The question was at which biaxial strain in the (0001) plane the in-plane stress of Si2Ge9Sn (P3m1) reaches −0.6 GPa, within 0.1 GPa. We answered it with CHGNet 0.3.0 calculations in the chgnet package. The possible settings were -2.4, -1.2, +1.2 and +2.4 %, and runs were restricted to these.

Starting at +2.4 %, we obtained 0.9 GPa. Because more stretching needs more tensile stress and the last result was too high, the next setting followed directly: +1.2 %. Its run gave 0.4 GPa. The last two runs, joined by a straight line, pointed to about −1.2 %. The next run was at −1.2 %, the nearest available setting, and gave −0.6 GPa. With that, the target was met and the search was closed.

Below, the runs described so far are listed in the order they were carried out.

| strain (%) | in-plane stress (GPa) |
|---|---|
| 2.4 | 0.9 |
| 1.2 | 0.4 |
| −1.2 | −0.6 |